SnC (wurtzite): biaxial strain in the (0001) plane required for a given mean nearest-neighbour distance

This report covers a search for the biaxial strain in the (0001) plane that gives SnC (wurtzite) a mean nearest-neighbour distance of 2.2132 Å within 0.0010 Å, based on PBE calculations in VASP. The search is confined to -0.75, 0, +0.75 and +1.5 %, since runs are possible at these settings only.

Starting at 0 %, the result is 2.1986 Å.

The result so far is too low, and stretching a crystal usually moves its atoms apart. On that basis the search continues with +0.75 %, which returns 2.2097 Å.

Correct direction, insufficient step. Continuing to +1.5 % gives 2.2138 Å.

This is within tolerance of the target, and the search ends.